Here 10 crystals that contain lead are screened for a maximum zone-centre phonon frequency without LO shift of 208.08 cm⁻¹, with a tolerance of 5.00 cm⁻¹, by calculating one candidate after the other with LDA in SIESTA. The table below lists the mean nearest-neighbour distance for each candidate, taken from earlier calculations.

| candidate | structure | mean nearest-neighbour distance (Å) |
|---|---|---|
| SnPb3S4 | Cmmm | 2.9055 |
| Pb3TeSeS | P3m1 | 3.0241 |
| Cs2Pb2Br3Cl3 | Cm | 2.9808 |
| CdPbSe2 | R-3m | 2.8650 |
| Pb2SeS | Amm2 | 2.7838 |
| GePbAs2 | I-42d | 2.5715 |
| MgPbSe2 | R3m | 2.6509 |
| CuPbTeS | R3m | 2.4026 |
| SrPbSe2 | R-3m | 3.0589 |
| CaPbSe2 | R-3m | 2.9517 |

Earlier results for crystals that contain lead show that those with a larger mean nearest-neighbour distance mostly have a lower maximum zone-centre phonon frequency without LO shift, which helps guide the choice of the next candidate. GePbAs2 was calculated first and gives a maximum zone-centre phonon frequency without LO shift of 269.42 cm⁻¹. Being too high, this calls for a candidate with a mean nearest-neighbour distance that is larger. Pb2SeS, at 2.7838 Å, gives 204.34 cm⁻¹. This is the crystal we were looking for, so the search stops here.